We search 12 crystals of space group C2 that contain oxygen for a band gap of 4.26 eV. The tolerance is 0.20 eV. Candidates are calculated one after the other with r2SCAN in VASP. The structures come from an earlier relaxation with PBE. We already know the mean atomic mass of all candidates. The table shows it.

\begin{tabular}{lr}
\hline
candidate & mean atomic mass (u) \\
\hline
ScB3O6 & 17.34 \\
Na2AlInSi4O12 & 24.61 \\
Na2BiSbO4 & 55.09 \\
V2FeAuO7 & 42.43 \\
MgSc6HfO12 & 33.23 \\
Cs2BiAsO4 & 76.71 \\
LuInSi2O7 & 41.63 \\
Mg2WMoO8 & 38.03 \\
Cs2VBiO4 & 73.72 \\
Ge2CO6 & 28.14 \\
Cs2BiPO4 & 71.22 \\
Li4NbSbO6 & 28.20 \\
\hline
\end{tabular}

In earlier results for crystals of space group C2 that contain oxygen, a smaller band gap mostly comes with a higher mean atomic mass. Candidates are chosen with this in mind. The first candidate is Mg2WMoO8. Its band gap comes out at 3.73 eV. Below the target, the search moves to a lower mean atomic mass and takes MgSc6HfO12 (33.23 u). This gives 4.35 eV. It meets the target within the tolerance. The search ends after two runs.